### Which biaxial strain in the (001) plane gives Cu2O (Pn-3m) the required band gap

The task is to find the biaxial strain in the (001) plane at which the band gap of Cu2O (Pn-3m) reaches 0.87 eV, within 0.02 eV. G0W0@PBE calculations in VASP 6.6.1 provide the answer. The crystal structures come from an earlier relaxation with PBEsol. We can run calculations only at 0, +0.8, +1.6 and +2.4 %.

The first run, at 0 %, gives 1.30 eV.
The search opens at the extreme end of the range, and the result there is too high. That leaves settings on one side only. We run +0.8 % next and obtain 1.16 eV.
A linear estimate from the last two results points to roughly +2.46 %, so the next run goes to +2.4 %, the closest available setting, and returns 0.88 eV.
That meets the target of 0.87 eV within the tolerance, and the search stops.

For reference, the table lists each run described above in order of execution.

| strain (%) | band gap (eV) |
|---|---|
| 0 | 1.30 |
| 0.8 | 1.16 |
| 2.4 | 0.88 |